Search for a target shear modulus among crystals that contain carbon

Among 12 crystals that contain carbon, a crystal is sought whose shear modulus equals 52.55 GPa, within 6.00 GPa. Each candidate is calculated in turn with PET-OMAD-S in UPET 0.3.1.

Values of the formation energy, taken from earlier calculations, are shown for every candidate in the table.

| candidate | structure | formation energy (eV/atom) |
|---|---|---|
| TiNbC2 | P-6m2 | -0.54 |
| Ti6C5N | C2/m | -1.13 |
| Ta2NbC3 | P-3m1 | -0.67 |
| Ta2NbV3C6 | P-6 | -0.07 |
| K2PtC2 | P-3m1 | -0.03 |
| SrZrB4C4 | P4/m | -0.29 |
| Zn2P3C2N | Cc | 0.43 |
| Ta3Nb2C5 | C2/m | -0.67 |
| Nb2SiC | Pmc2_1 | -0.26 |
| Si13C | R3 | 0.04 |
| TiRuCN | R3m | -0.53 |
| V6BC3 | Amm2 | -0.60 |

For crystals that contain carbon, earlier results indicate that the shear modulus is mostly lower where the formation energy is higher. This trend guides the choice.

1. The search starts with K2PtC2, whose shear modulus is found to be 19.39 GPa.
2. Since the result falls short of the target, the next candidate is SrZrB4C4, with a lower formation energy of -0.29 eV/atom. Its result is 126.72 GPa.
3. A linear estimate puts the target at a formation energy of about -0.11 eV/atom. Of the remaining crystals, Ta2NbV3C6 is nearest, at -0.07 eV/atom, and it yields 111.42 GPa.

The search ended without a match. Based on the results gathered and the rule that guided the search, the wanted crystal was expected to have a formation energy between -0.07 eV/atom and -0.03 eV/atom, yet none of the untried candidates fell within that range. The closest result was that of K2PtC2, at 19.39 GPa.